What we set out to find was the biaxial strain in the (0001) plane that brought the density of states near the Fermi level of Co3RuSi4 (R3) to 0.47 states/eV per atom within 0.01 states/eV per atom, using r2SCAN+rVV10 calculations in the unnamed plane-wave code. The geometries came from an earlier relaxation with PBE. Only the settings -2, -1, 0, +1 and +2 % are admissible for the calculations.

At −1 %, the starting point, the calculation gave 0.36 states/eV per atom. That was too low, and from one run we could not tell which way to move, so we ran a second one at −2 %. It gave 0.33 states/eV per atom.

A straight line through the last two runs reached the target at about +2.7 %. The nearest setting available was +2 %, and it gave 0.49 states/eV per atom. The target lay between the results at −1 % and +2 %, so the next run was at +1 %, between the two. It gave 0.47 states/eV per atom. That fell inside the tolerance, and we were done after four runs.